# Finding the strain along [010] under uniaxial stress at which Al2O3 (C2/m) reaches a target volume per atom

The task is to bring the volume per atom of Al2O3 (C2/m) to 9.694 Å³, within 0.008 Å³, by changing the strain along [010] under uniaxial stress. Each run is a PET-OMat-S calculation in UPET 0.3.1. We can only run the calculation at -1.6, -0.8, 0, +0.8 and +1.6 %. No other settings are available.

The first run, at 0 %, gives 9.649 Å³. The last run gives a value that is too low. The next setting follows from the fact that stretching a crystal usually gives it more volume. It is +0.8 %, and it gives 9.691 Å³. It is within the tolerance. So two runs were enough to reach the target.